### Candidates with a given band gap from films that contain yttrium

Among 11 films that contain yttrium, one with a band gap within 0.10 eV of 1.74 eV is sought. Calculations with LDA in VASP 6.6.1 are run for one candidate at a time.

From earlier calculations, the candidates have the following values of the mean nearest-neighbour distance.

```
candidate      crystal structure                    film  mean nearest-neighbour distance (Å)
CeY2Te3(110)                   –   8 Å, Y at the surface                                 3.17
YAgSe2(11-20)               P3m1                   4.1 Å                                 2.58
YScAl2N4(110)                  –   8 Å, Y at the surface                                 2.04
LaYSc2O6(010)                 Cm                   3.4 Å                                 2.01
YB4(100)                  P4/mbm                  10.5 Å                                 1.85
LuYMg6(111)                    –  10 Å, Y at the surface                                 3.10
YAlO3(11-20)                P3m1                   6.6 Å                                 1.87
YSn3(111)             Cu3Au type                  10.6 Å                                 3.11
YClO(101)                 P4/nmm                  13.2 Å                                 2.39
LaYO3(010)                P2_1/m                   5.6 Å                                 2.18
YAs(001)               rock salt                  17.5 Å                                 2.82
```

For films that contain yttrium, earlier results suggest that the band gap is mostly smaller where the mean nearest-neighbour distance is larger. Candidates are chosen with this in mind.

1. The first candidate is LaYSc2O6(010), and its band gap comes out as 2.84 eV.
2. Too high. The search turns to YClO(101), whose mean nearest-neighbour distance of 2.39 Å is larger, and finds 4.17 eV.
3. The result for YClO(101) moved away from the target, against the rule of thumb, so mean nearest-neighbour distance is not all that counts. The search goes on. Since the value is above the target, a candidate with a larger mean nearest-neighbour distance is chosen: CeY2Te3(110), at 3.17 Å. Its result is 0.00 eV.
4. A straight line through the last two results puts the target at a mean nearest-neighbour distance of about 2.84 Å. Of the remaining candidates, YAs(001) comes nearest (2.82 Å), and it gives 0.00 eV.
5. Too low. The search turns to YAgSe2(11-20), whose mean nearest-neighbour distance of 2.58 Å is smaller, and finds 1.69 eV.

With this result, the search has found its crystal.